In this example we wanted to know at which thickness of a film with (001) faces the net spin moment per atom of Co (fcc) reached 1.655 μB, within 0.003 μB. We answered this with PBEsol calculations in VASP 6.6.1. We restricted ourselves to 5.2, 8.7, 12.2 and 15.7 Å, because no calculations could be carried out at any other setting.

The first run, at 8.7 Å, gave 1.709 μB.

We were above the target and did not yet know the direction, so we tested 15.7 Å. The result was 1.656 μB. That result fell within the tolerance of the target, and we ended the search after two runs.